## Search for a target band gap among crystals that contain aluminium

We looked for a band gap of 2.645 eV, within 0.200 eV, among 10 crystals that contain aluminium. One candidate at a time was calculated with PBEsol0 in PySCF 2.15.1. Structural relaxation was carried out earlier with a separate method, r2SCAN. Each candidate is listed below with its known mean atomic mass.

| candidate | mean atomic mass (u) |
|---|---|
| AlIn2SbAs2 (I-4m2) | 88.0 |
| AlN (wurtzite) | 20.5 |
| AlIn3Sb2As2 (C2) | 95.6 |
| AlN (zinc blende) | 20.5 |
| AlInAs2 (P3m1) | 72.9 |
| Al3InAsP3 (Pmm2) | 45.5 |
| GaAlN2 (P-4m2) | 31.2 |
| Al4SbAs3 (P-43m) | 56.8 |
| Al3AsP2 (P3m1) | 36.3 |
| Al3InSbP3 (Pmm2) | 51.3 |

Among crystals that contain aluminium, a higher mean atomic mass mostly goes with a smaller band gap, according to earlier results. We use this to guide the search.

The first candidate was Al4SbAs3, with a band gap of 2.016 eV. To raise the result, the next candidate needed a lower mean atomic mass. Al3InSbP3, with 51.3 u, gave 2.091 eV. With the result below the target, we turned to Al3InAsP3, whose mean atomic mass of 45.5 u is lower. It yielded 2.699 eV. It is therefore the crystal that was looked for. The search required three runs.